Which of these 13 point defects in crystals that contain tellurium reaches a change in volume per atom of -3.130 %, to within 0.200 %? To find out, we run rev-vdW-DF2 calculations in VASP 6.6.1, one crystal after another.

The table below lists the distance to the site's neighbours of each candidate, taken from earlier calculations.

\begin{tabular}{lrrr}
\hline
candidate & crystal structure & defect & mean distance to neighbours (Å) \\
\hline
Mo4Te7Se & P3m1 & Sb-doped, cell of 36 atoms & 2.741 \\
TaWTe2Se2 & P3m1 & Br-doped, +2\% biaxial strain in the (0001) plane, cell of 24 atoms & 2.760 \\
Ge2SnTe2Se & P3m1 & P-doped, cell of 24 atoms & 2.755 \\
NbWTe4 & P-6m2 & Sc-doped, cell of 24 atoms & 2.861 \\
GaTe & P-6m2 & P-doped, cell of 32 atoms & 2.383 \\
Hf2TeSeS2 & Pm & Y-doped, cell of 24 atoms & 2.841 \\
GaGe2BiTe5 & P3m1 & 20\% Br & 3.261 \\
Sn2TeS3 & P3m1 & As-doped, cell of 24 atoms & 2.743 \\
NbRhTe2Se2 & Pm & Sb-doped, cell of 24 atoms & 2.758 \\
GeBi2Sb2Te7 & P3m1 & Cl-doped, cell of 36 atoms & 2.994 \\
TaNbTe2SeS & P3m1 & P-doped, cell of 36 atoms & 2.456 \\
ScGe2SbTe5 & P3m1 & S-doped, cell of 36 atoms & 2.971 \\
VMo3Te6S2 & Pmm2 & 8.33\% Bi & 2.888 \\
\hline
\end{tabular}

Previous results for point defects in crystals that contain tellurium show change in volume per atom mostly increasing with distance to the site's neighbours, so the candidates are chosen with that in mind. To begin, we calculate Sb-doped Mo4Te7Se and obtain -0.984 %. We need to come down, so we try P-doped TaNbTe2SeS, whose distance to the site's neighbours of 2.456 Å is smaller. The calculation gives 0.317 %. For P-doped TaNbTe2SeS, the value went the wrong way despite the rule of thumb. The distance to the site's neighbours does not tell the whole story. We need to come down, so we try P-doped GaTe, whose distance to the site's neighbours of 2.383 Å is smaller. The calculation gives -3.221 %. This is the crystal we were looking for, and the search ends here.